Among 9 crystals of space group P-4m2 that contain carbon, which one has a c-axis product of resistivity and mean free path of 9.28 ×10⁻¹⁶ Ω m², to within 0.20 ×10⁻¹⁶ Ω m²? Candidates are calculated one after the other with PBEsol in the unnamed code.

The following table gives the volume per atom of each candidate, taken from previous calculations.

| candidate | volume per atom (Å³) |
|---|---|
| WGeC2 | 12.670 |
| VWC2 | 11.915 |
| TaNbC2 | 13.787 |
| MoSiC2 | 11.605 |
| WSiC2 | 11.693 |
| TiTaC2 | 13.309 |
| ZrTaC2 | 14.831 |
| NbSiC2 | 12.226 |
| TiWC2 | 12.706 |

In earlier results for crystals of space group P-4m2 that contain carbon, those with a larger volume per atom have mostly shown a larger c-axis product of resistivity and mean free path. The search makes use of this relation when selecting candidates.

1. Starting with WSiC2, the result obtained is 8.54 ×10⁻¹⁶ Ω m².
2. This is too low, so a crystal with a larger volume per atom is chosen next: VWC2, with a volume per atom of 11.915 Å³. It gives 9.47 ×10⁻¹⁶ Ω m².

This is the crystal that was sought, and the search concludes here.